This section determines the biaxial strain in the (11-20) plane at which GaN (wurtzite) attains a band gap of 3.334 eV, with a tolerance of 0.020 eV. All runs use HSE06@PBE in GPAW. The crystal structures had been relaxed beforehand with a different method, PBEsol. Runs are possible at -1.6, -0.8, 0, +0.8 and +1.6 % and at no other setting.

At 0 %, the calculation yields 3.198 eV. The result lies below the target. A single run cannot reveal the trend, so the next run is at +1.6 %. The value there is 2.887 eV. The last two runs define a straight line. It meets the target at roughly -0.70 %, so the next run is at -0.8 %. The value is 3.269 eV. A further step in the same direction is needed. The run at -1.6 % gives 3.337 eV. The tolerance is satisfied. The search therefore ends. Interpolation puts the setting for exactly 3.334 eV at about -1.565 %.